At what biaxial strain in the (001) plane would the density of TiSiO4 (P2) reach 2.326 g/cm³, within 0.010 g/cm³? Calculations with MACE-MPA-0 in MACE were used to find out. Only a fixed set of settings was available for the simulations: 0, +1.2, +2.4 and +3.6 %.

The first run, at +2.4 %, gave 2.304 g/cm³. The value so far was too low. Since stretching a crystal usually lowers its density, the next run used 0 %, which gave 2.401 g/cm³.

The target lay between the results at 0 % and +2.4 %, so the next run was at +1.2 %, between them. It gave 2.352 g/cm³. The target of 2.326 g/cm³ lay between the results for +1.2 % and +2.4 %, two neighbouring settings, but neither came within the tolerance. The closer of the two was +2.4 %, at 2.304 g/cm³. A straight line between the two results reached the target at about +1.8 %.